This section determines the biaxial strain in the (100) plane at which Mg3BN3 (P4/mmm) has a mean nearest-neighbour distance of 1.765 Å, to within 0.001 Å, using r2SCAN calculations in VASP 6.6.1. I could run the calculations only at the following settings: -0.75, 0, +0.75 and +1.5 %.

My first calculation was made at 0 % and gave 1.749 Å.

It is known that stretching a crystal usually moves its atoms apart. Because the current value was too low, this pointed to +1.5 % as the next setting, and the run there gave 1.765 Å.

This falls within the tolerance, and the search was complete.